Screening crystals of four elements for a target Debye temperature

The search covers 14 crystals of four elements, with a target Debye temperature of 411.59 K and a tolerance of 10.00 K. The Debye temperature of one candidate at a time is calculated with MACE-MPA-0 in MACE 0.3.16.

Previously calculated values of mean nearest-neighbour distance are as follows.

| candidate | mean nearest-neighbour distance (Å) |
|---|---|
| ScRuBi2O6 (P4/mmm) | 2.1601 |
| PdPt3Te5Se3 (R3) | 2.6670 |
| AlGa2In2Sb5 (Cm) | 2.7152 |
| Ni5PtSi4Ge2 (Pm) | 2.3695 |
| LiHf2BiO6 (Fm-3m) | 2.2198 |
| SrIn2SbP (P6_3mc) | 2.8644 |
| ZrHfN2O (Cm) | 2.1359 |
| Na2LaLuS4 (C2/m) | 2.7871 |
| Li4C2SO5 (C2) | 1.5564 |
| Al4Sb2AsP (I-4) | 2.4723 |
| Co2Ni2PtSi10 (R3m) | 2.3279 |
| K2TaSbO6 (P4/mmm) | 2.1752 |
| TaNbGa2O8 (I-4m2) | 1.8625 |
| Al6Co2RhRu3 (P2/m) | 2.5349 |

In earlier results for crystals of four elements, the Debye temperature is mostly lower when the mean nearest-neighbour distance is larger. This relation is used to select the next candidate.

1. The calculation for ZrHfN2O, chosen first, gives a Debye temperature of 437.72 K.
2. Too high. Moving to a larger mean nearest-neighbour distance, the next candidate is LiHf2BiO6 (2.2198 Å), with a result of 406.68 K.

This lies inside the tolerance, which identifies this crystal as the one sought.